At which biaxial strain in the (001) plane does the minimum direct gap of VCoSi (half-Heusler) come to 0.70 eV, within 0.01 eV? This is determined with LDA in CP2K. The accessible settings are limited to 0, +1, +2 and +3 %.

At 0 %, the first run yields 0.96 eV.

The first run used an extreme setting and gave a value above the target, so only settings on one side remain. The next is +2 %, which gives 0.79 eV.

From a straight line through the last two results, the target lies at about +3.1 %. We run at +3 %, the nearest setting available, and obtain 0.70 eV.

This lies within tolerance, so the search stops after three runs.